### Crystals that contain selenium: screening by band gap

Among 8 crystals that contain selenium, one with a band gap of 1.585 eV within 0.060 eV is sought. AM05 calculations in VASP 6.6.1 treat one candidate at a time.

Each candidate with its known mean atomic mass:

| candidate | structure | mean atomic mass (u) |
|---|---|---|
| InAgSe2 | P-4m2 | 95.16 |
| La4Se3S2O2 | Amm2 | 80.79 |
| Hg3Se2S | P3m1 | 131.96 |
| Zn3Se2S | P3m1 | 64.36 |
| Cd2SeS | P-4m2 | 83.96 |
| Hg5Se2S3 | I-4m2 | 125.71 |
| Zn2SeS | P3m1 | 60.45 |
| Cd3Se2S | P3m1 | 87.87 |

In earlier results for crystals that contain selenium, those whose mean atomic mass is higher mostly have a smaller band gap. The selection follows this rule, restricted to crystals that contain selenium.

The first candidate is Hg3Se2S, with a band gap of 0.000 eV. The result falls short of the target. Next is Zn3Se2S, whose mean atomic mass is lower at 64.36 u, and it gives 1.407 eV. Too low: the search moves to a lower mean atomic mass, choosing Zn2SeS (60.45 u). The result is 1.548 eV. This matches the target of 1.585 eV within the tolerance, so the crystal is the one looked for.